### What pressure gives Ta5NbRu6 (C2/m) the lattice parameter b we want?

We want the pressure at which Ta5NbRu6 (C2/m) has a lattice parameter b of 4.273 Å, to within 0.001 Å, and we find it with PBEsol calculations in CP2K. Only 0, 2, 4 and 6 GPa are available as settings for the runs.

We start at 0 GPa and get 4.283 Å. Physics gives a clear hint here, since pressure usually shortens the lattice parameters. As the value so far is too high, the next step is 2 GPa, which yields 4.273 Å. This meets the target of 4.273 Å within the tolerance, so no further runs are needed. In all, the search took two runs.